Searching crystals with the half-Heusler structure for a given band gap

Target: a band gap of 0.673 eV, give or take 0.030 eV. Candidates: 9 crystals with the half-Heusler structure. Method: AM05 in Quantum ESPRESSO 7.5, one crystal per run.

The table lists the formation energy of every candidate, taken from earlier calculations.

| candidate | formation energy (eV/atom) |
|---|---|
| TiPdSi | -0.70 |
| ZnAuAs | 0.11 |
| VFeSb | -0.24 |
| ZrCoSb | -0.79 |
| LiZnAs | -0.47 |
| ZrCoAs | -0.90 |
| ZrPdSi | -0.82 |
| VFeBi | 0.19 |
| HfPdSi | -0.78 |

For crystals with the half-Heusler structure, earlier results point one way: a higher formation energy mostly comes with a smaller band gap. The choice of candidate follows this. The first run, for ZrPdSi, gives 0.808 eV. Above target. Next is HfPdSi, with a higher formation energy of -0.78 eV/atom. Result: 0.706 eV. The result is above the target, so we move to a higher formation energy. TiPdSi has -0.70 eV/atom and gives 0.830 eV. TiPdSi moves us away from the target instead of toward it. The formation energy alone does not settle it. We go on searching. Since that is too high, we pick a crystal with a higher formation energy, namely LiZnAs at -0.47 eV/atom. It gives 0.681 eV. That fits, so the search stops with this crystal after four runs.